## Which pressure gives LuPb2AsO6 (P4/mmm) the desired change in volume per atom

We seek the pressure that brings the change in volume per atom of LuPb2AsO6 (P4/mmm) to −10.3 %. The tolerance is 0.4 %. Calculations use r2SCAN in VASP. Calculations are available only at 5, 10, 15 and 20 GPa.

The search begins at 5 GPa, with a result of −3.2 %.
The search began at an end of the available settings. That result exceeds the target. The next candidate is 10 GPa, on the only side left. It yields −5.7 %.
Drawing a straight line through the last two results points to about 19.2 GPa. At the nearest setting, 20 GPa, the result is −10.3 %.
The result lies within the tolerance. The search ends after three runs.